Which crystal should we pick? The candidates are 12 crystals of space group I4/mmm. The goal is an elastic constant C33 of 172.7 GPa, within 20.0 GPa. We compute the elastic constant C33 of each candidate separately, with PET-OMAD-S in UPET. Before we start, here is the volume per atom of each candidate, taken from earlier calculations.

```
candidate,volume per atom (Å³)
TlNi2S2,17.3
Mg,22.4
VRh8,13.3
WMo2,15.5
Ta2S5,33.3
BaCaPd4Sb4,23.4
Cd4CCl4,18.6
CaNi2Si2,14.9
Sc2AlC2,13.5
La3TeS2,27.4
V2Al,13.9
BaHg2As2,25.6
```

Here a rule from crystals of space group I4/mmm helps. As the volume per atom goes up, the elastic constant C33 mostly goes down in these crystals. We choose accordingly. The first candidate is WMo2. Its elastic constant C33 comes out at 436.5 GPa. Too high, so the next pick has a larger volume per atom. That is La3TeS2, at 27.4 Å³, and it comes out at 166.8 GPa. So this is the crystal that matches the target of 172.7 GPa. The search ends.